This search looks among 12 crystals that contain molybdenum for one with a longitudinal speed of sound of 7.10 km/s, within 0.10 km/s. Candidates are calculated one by one with PET-OMAD-S in UPET.

All candidates have a known mean atomic mass. The table gives these values.

```
candidate    structure  mean atomic mass (u)
Ti2MoN3         I4/mmm                    39
NbMo            P4/mmm                    94
Mo2Si3Ge          Amm2                    58
HfMoN             P3m1                    96
CaMo2PbO8          I-4                    47
TaMoC2            Pmm2                    75
TaMo3           P4/mmm                   117
Zr2WMoN4            Cm                    65
Mo4SiGe7            Pm                    77
NbWMo2         Heusler                   117
Ti3MoSi2Ge2       Pmm2                    55
TiMoN2          P4/mmm                    43
```

Among crystals that contain molybdenum, a higher mean atomic mass mostly goes with a lower longitudinal speed of sound. This follows from earlier results and guides the search. We start with TiMoN2, which gives 7.80 km/s. The result is above the target. The next choice is Mo2Si3Ge, with a higher mean atomic mass of 58 u. It gives 7.47 km/s. A straight line through the last two points suggests a mean atomic mass of about 75 u. The candidate left that comes nearest is TaMoC2, with 75 u. It gives 6.69 km/s. Joining the last two results by a straight line points to a mean atomic mass near 66 u. Zr2WMoN4 is nearest among those left, with 65 u, and gives 7.13 km/s. This matches the target of 7.10 km/s. The search stops with this crystal.